# Selecting among crystals of four elements by mean nearest-neighbour distance

To find which of 13 crystals of four elements reaches a mean nearest-neighbour distance of 2.392 Å within 0.020 Å, the candidates are calculated one after another with GPAW 26.7.0 at the r2SCAN level.

Each candidate's mean atomic mass, known from the outset, is collected in the table that follows.

| candidate | structure | mean atomic mass (u) |
|---|---|---|
| AlCoCuW | P4mm | 83.33 |
| SiGe2SnO8 | C2/c | 35.00 |
| CaZn6CdS8 | P-42m | 50.08 |
| ZrTiPb2O6 | P4/mmm | 64.95 |
| ZnCd3TeSe3 | Amm2 | 95.89 |
| GaAgTeS | I2_12_12_1 | 84.31 |
| Hf2Ti2VN5 | C2/m | 57.37 |
| Cs2AgSbBr6 | Fm-3m | 97.49 |
| PdPtAsI | P3m1 | 125.83 |
| NiPtRu2Si4 | Pm | 71.03 |
| TiTaAl3Co3 | R-3m | 60.82 |
| MgHgPb2As4 | I-4 | 117.37 |
| ZrSi3Ge3C | P3m1 | 50.67 |

For crystals of four elements, earlier results show that the mean atomic mass and the mean nearest-neighbour distance mostly rise together, with a higher mean atomic mass usually coinciding with a larger mean nearest-neighbour distance, and the search made use of this.

The first calculation, for ZrSi3Ge3C, returns 2.238 Å.

Since the target is undershot, the next candidate is ZrTiPb2O6, whose mean atomic mass is higher at 64.95 u, and it returns 2.158 Å.

That ZrTiPb2O6 moves the result away from the target shows the limits of the rule of thumb, since the mean atomic mass is not all that counts. As the result falls short of the target, the search turns to a crystal with a higher mean atomic mass, namely AlCoCuW (83.33 u), and obtains 2.468 Å.

Because the last value is too high, NiPtRu2Si4 is chosen next for its lower mean atomic mass of 71.03 u, yielding 2.380 Å.

After four runs, NiPtRu2Si4 is found to meet the target, with 2.380 Å.